At which thickness of a film with (10-10) faces does CdSe (wurtzite) have a band gap of 2.6 eV, within 0.1 eV? The calculations below, done with HSE06 in VASP 6.6.1, answer this. Before these calculations, the structures were relaxed with r2SCAN, a different method. The setup allows runs at 3.8, 7.6, 11.4 and 15.2 Å and at no other settings.

The first setting is 7.6 Å. The result is 2.2 eV. Since the result is too low and a single run shows no direction, I ran 15.2 Å next. It gives 1.9 eV.

Since that step went the wrong way, the next setting is 3.8 Å, on the other side, giving 2.6 eV. The target is met at 3.8 Å, with 2.6 eV, after three runs in total.

All runs described above are listed below in the order they were made.

```
thickness (Å)  band gap (eV)
7.6                      2.2
15.2                     1.9
3.8                      2.6
```